This entry searches 11 crystals of space group F-43m for a density of 3.12 g/cm³ within 0.30 g/cm³, calculating one candidate at a time by PBE in VASP 6.6.1.

I list the candidates with their mean atomic mass, which is known in advance.

| candidate | mean atomic mass (u) |
|---|---|
| Zn5BiO | 78.84 |
| KZnF3 | 32.29 |
| Sb4C3 | 74.72 |
| Zn4SiN | 50.60 |
| Li2GaC6 | 17.30 |
| KLaZrNbO6 | 45.81 |
| GeBiO4 | 57.60 |
| IrReS4 | 84.45 |
| SiGe5 | 65.21 |
| RhRu4Te | 105.80 |
| ScAl4As | 37.97 |

Earlier results for crystals of space group F-43m show that those with a higher mean atomic mass mostly have a higher density, and I use this to guide the choice.

A first calculation, for Zn5BiO, gives a density of 6.80 g/cm³. The value exceeds the target. Next comes KLaZrNbO6, with a lower mean atomic mass of 45.81 u, and it gives 5.50 g/cm³. Too high. I therefore pick Li2GaC6, whose mean atomic mass is lower at 17.30 u, and obtain 2.38 g/cm³. From the last two results, a straight line points to a mean atomic mass of about 24.06 u. I take KZnF3, whose mean atomic mass of 32.29 u is the closest remaining, and get 3.15 g/cm³. So this is the crystal the search was meant to find.